The question was at which biaxial strain in the (0001) plane the volume per atom of Cd2TeSe (R3m) would be 32.1 Å³, with a tolerance of 0.1 Å³. It was answered by runs with PBE in the unnamed code. Calculations could be carried out only at -2, -1, 0, +1 and +2 %.

Starting at 0 %, the calculation returned 32.9 Å³. It was known that stretching a crystal usually gives it more volume. As the value was too high, −1 % was chosen next, and it gave 32.5 Å³.

The straight line through the two most recent results crossed the target near −2.0 %. At −2 %, the nearest available setting, the result was 32.1 Å³. The target of 32.1 Å³ was thereby met within the tolerance, and the search ended after three runs.

The runs were entered in the following table in the order in which they were performed.

```
strain (%)	volume per atom (Å³)
0	32.9
-1	32.5
-2	32.1
```